# What share of K replaced by Cs gives KCl (rock salt) the longitudinal speed of sound we are after

Our target is a longitudinal speed of sound of 3.28 km/s for KCl (rock salt), within 0.07 km/s, and the setting to vary is the share of K replaced by Cs. Each run is a PBEsol calculation in VASP. Only certain settings are open to the calculations here, namely 0, 25, 50, 75 and 100 %.

The opening run is made at 25 % and returns 3.45 km/s.

That is too high, and a single run does not show which way to go, so a second is made at 50 %. It gives 3.09 km/s. No setting meets the target of 3.28 km/s. It lies between the values for the adjacent settings 25 % and 50 %, and both fall outside the tolerance. 25 % comes closest, with 3.45 km/s. A simple linear interpolation puts the crossing point at around 37 %.